Calculations with PBEsol in VASP are used to find out at which biaxial strain in the (110) plane the volume per atom of TaNbC2 (P4/mmm) equals 10.826 Å³, to within 0.030 Å³. Runs are available only at the following settings: -1.5, -0.75, 0, +0.75 and +1.5 %.

Starting at 0 %, the calculation returns 10.983 Å³. The next setting follows from the fact that stretching a crystal usually gives it more volume. Since the value so far is too high, the run is made at -1.5 %, and the result is 10.706 Å³. From the last two runs, a linear estimate puts the target at about -0.85 %. The run is made at -0.75 %, the nearest available setting, and gives 10.845 Å³. With this result inside the tolerance, the workflow stops, having used three runs in total.